Using r2SCAN in the unnamed plane-wave code, we calculate the minimum optical phonon frequency of 13 crystals of space group Pmn2_1 one by one until a value of 46.62 cm⁻¹, within 2.00 cm⁻¹, is found.

Values of the volume per atom are already available for all candidates from earlier calculations and are summarized in the following table.

\begin{tabular}{lr}
\hline
candidate & volume per atom (Å³) \\
\hline
GaAlN2 & 10.89 \\
ZnPbSe2 & 28.46 \\
In2SbAs & 31.74 \\
Al2SbAs & 26.00 \\
ZnAg2SiS4 & 20.77 \\
CsRbPb2Br6 & 37.25 \\
CsRbPb2I6 & 45.42 \\
GaAlSb2 & 29.15 \\
Li2CdSnS4 & 22.83 \\
Ga2SbAs & 25.66 \\
HfTiN & 13.83 \\
ZnBeSe2 & 19.82 \\
NbVO4 & 12.15 \\
\hline
\end{tabular}

Earlier results for crystals of space group Pmn2_1 show a tendency for the minimum optical phonon frequency to be lower when the volume per atom is larger. This is used to guide the selection.

Starting with Al2SbAs, we obtain a minimum optical phonon frequency of 66.92 cm⁻¹.

Because this is too high, the search moves to In2SbAs, a crystal with a larger volume per atom of 31.74 Å³. Its result is 40.31 cm⁻¹.

A linear estimate from the last two results places the target near a volume per atom of 30.38 Å³. The closest remaining candidate is GaAlSb2 (29.15 Å³), which yields 46.02 cm⁻¹.

The search thus ends with this crystal, which meets the target within the tolerance.